Finding a set Young's modulus among crystals of space group P4/mmm that contain germanium

Which of 13 crystals of space group P4/mmm that contain germanium has a Young's modulus of 112.9 GPa, within 4.0 GPa? Runs with PET-MAD-S 1.6 in UPET 0.3.1 test one candidate at a time.

The mean nearest-neighbour distance of every candidate is known from earlier calculations:

<table>
<tr><th>candidate</th><th>mean nearest-neighbour distance (Å)</th></tr>
<tr><td>CuGePF</td><td>2.1962</td></tr>
<tr><td>Cs2GeSnBr6</td><td>3.0318</td></tr>
<tr><td>GeSnS2</td><td>2.8187</td></tr>
<tr><td>Mg4SiGe</td><td>2.7450</td></tr>
<tr><td>HfPdGe2</td><td>2.7999</td></tr>
<tr><td>Sr6GeSN2</td><td>2.7362</td></tr>
<tr><td>CsGeI2F</td><td>2.8607</td></tr>
<tr><td>CsGeI2Br</td><td>3.1099</td></tr>
<tr><td>GeSnTeS</td><td>2.9430</td></tr>
<tr><td>TaWGe4</td><td>2.7191</td></tr>
<tr><td>TaNbGe2</td><td>2.6110</td></tr>
<tr><td>CsGeI2Cl</td><td>3.0417</td></tr>
<tr><td>Cs2GeSnI6</td><td>3.2466</td></tr>
</table>

The choice uses a trend seen before in crystals of space group P4/mmm that contain germanium. Crystals of this kind with a larger mean nearest-neighbour distance mostly have a lower Young's modulus. Start with TaWGe4. The run gives 312.7 GPa. The last result is too high, so the search moves to a larger mean nearest-neighbour distance. Cs2GeSnI6 (3.2466 Å) gives 23.8 GPa. A straight line through the last two results puts the target at a mean nearest-neighbour distance of about 3.0839 Å. Of the candidates left, CsGeI2Br comes nearest with 3.1099 Å, and it gives 29.8 GPa. The last result is too low, so the search moves to a smaller mean nearest-neighbour distance. GeSnS2 (2.8187 Å) gives 76.9 GPa. This is too low. The next choice is Mg4SiGe, whose mean nearest-neighbour distance is smaller, at 2.7450 Å. It gives 112.2 GPa. The result is within the tolerance. This crystal is the answer. The search took five runs.